# Finding the biaxial strain in the (0001) plane that gives Hf5C4N (R-3m) a chosen density

At what biaxial strain in the (0001) plane does the density of Hf5C4N (R-3m) come to 12.92 g/cm³, within 0.03 g/cm³? I answered this with PBEsol calculations in VASP. The calculations were limited to the settings 0, +1.2, +2.4 and +3.6 %. Any answer therefore refers to one of these values rather than to a point in between.

At 0 %, the first calculation gives 13.14 g/cm³. It is known that stretching a crystal usually lowers its density. As the result up to this point was too high, this pointed towards +1.2 %, which gave 12.92 g/cm³. The result is within the tolerance of the target, so the search finished after two runs.